Among 11 crystals of four elements, we look for one with a mean nearest-neighbour distance of 2.42 Å within 0.02 Å, calculating the mean nearest-neighbour distance with r2SCAN in VASP for one candidate at a time. The table below lists the known mean atomic mass of every candidate.

<table>
<tr><th>candidate</th><th>structure</th><th>mean atomic mass (u)</th></tr>
<tr><td>TaCrCN</td><td>P3m1</td><td>64.7</td></tr>
<tr><td>Pt2WSnS8</td><td>C2/m</td><td>79.1</td></tr>
<tr><td>BaLi2Ta2O7</td><td>I4/mmm</td><td>52.1</td></tr>
<tr><td>NaYSn2O6</td><td>P4/mmm</td><td>44.5</td></tr>
<tr><td>ZnH2SO5</td><td>P-1</td><td>19.9</td></tr>
<tr><td>GaIn6As6N</td><td>R3m</td><td>87.3</td></tr>
<tr><td>GaInCu2O4</td><td>P2/m</td><td>47.0</td></tr>
<tr><td>CoNi2Ir3Si3</td><td>P3m1</td><td>93.0</td></tr>
<tr><td>WMoSO3</td><td>Amm2</td><td>60.0</td></tr>
<tr><td>AlGa4AsP4</td><td>Cm</td><td>50.5</td></tr>
<tr><td>HfTiW2O8</td><td>P2/m</td><td>60.2</td></tr>
</table>

Earlier results establish a rule that holds for crystals of four elements: the mean atomic mass and the mean nearest-neighbour distance mostly rise together. This rule steers the search.

1. We calculate NaYSn2O6 first and obtain 2.16 Å.
2. This is too low, so we turn to a crystal with a higher mean atomic mass: HfTiW2O8, with 60.2 u, which gives 1.99 Å.
3. The result for HfTiW2O8 moves away from the target, against the rule of thumb, so the mean atomic mass does not decide the matter on its own. We continue with GaIn6As6N, whose mean atomic mass is higher at 87.3 u, because the last result is too low. This yields 2.52 Å.
4. From a linear estimate through the last two results, the target lies at a mean atomic mass of about 82.2 u. The closest remaining crystal, Pt2WSnS8 (79.1 u), gives 2.42 Å.

With this value within the tolerance, the search has found its crystal after four runs.